We want to find the biaxial strain in the (0001) plane that brings the volume per atom of SiGe5C2 (R3m) to 18.15 Å³, give or take 0.06 Å³, using PBE in VASP. Runs can be done at -2, -1, 0, +1 and +2 %, but not at any setting in between or beyond.

The search begins at +1 %, with a result of 17.84 Å³.

The current result is too low. Given that stretching a crystal usually gives it more volume, the setting +2 % is the sensible next step, and it yields 18.13 Å³.

That meets the target of 18.15 Å³. The search is complete after two runs.